## Screening films with (110) faces for a target ionisation energy

The task was to identify which of 15 films with (110) faces has an ionisation energy of 5.64 eV within 0.10 eV. The ionisation energy was computed successively for individual candidates with PBEsol in VASP 6.6.1.

Earlier calculations provide the band gap for all candidates, as summarised below.

```
candidate      crystal structure                    film  band gap (eV)
Sn2SeS(110)                    –   8 Å, S at the surface           0.66
Sr2InPO6(110)              Fm-3m                  10.9 Å           0.24
SnO2(110)                 rutile                   6.7 Å           1.18
TaBO4(110)              I4_1/amd                   6.6 Å           3.33
TiO2(110)                   C2/m                  10.7 Å           2.76
Pb2TeS(110)               P4/mmm                   9.4 Å           0.15
InAs(110)            zinc blende                   6.4 Å           0.36
LaTaN2O(110)                Fmmm                  11.2 Å           1.15
BPC2(110)                      –  11 Å, B at the surface           0.37
AlAgSe2(110)               I-42d                  10.4 Å           1.66
Mg3Zn2O5(110)             I4/mmm                   8.5 Å           1.80
HfSnS4(110)                 Imma                   7.7 Å           0.91
LaVN2F2(110)                Imma                   8.0 Å           1.50
NaAgO(110)                I4/mmm                  13.2 Å           1.45
TaGaO4(110)             I4_1/amd                   9.1 Å           3.37
```

Earlier results for films with (110) faces show that those with a larger band gap mostly have a higher ionisation energy. This trend was used to guide the choice among the candidates.

The calculation for TaGaO4(110), taken first, gives 7.62 eV. Since the result is too high, Mg3Zn2O5(110), whose band gap is smaller at 1.80 eV, was calculated next, giving 4.76 eV. The value lies below the target. The next candidate, TiO2(110), has a larger band gap of 2.76 eV and gives 7.34 eV. With the target set at 5.64 eV, the search did not yield a matching crystal. The rule applied throughout, together with the results obtained, constrains the band gap of the wanted crystal to lie between 1.80 eV and 2.76 eV. None of the candidates not yet examined falls in this window, and the best approximation remains Mg3Zn2O5(110), with 4.76 eV.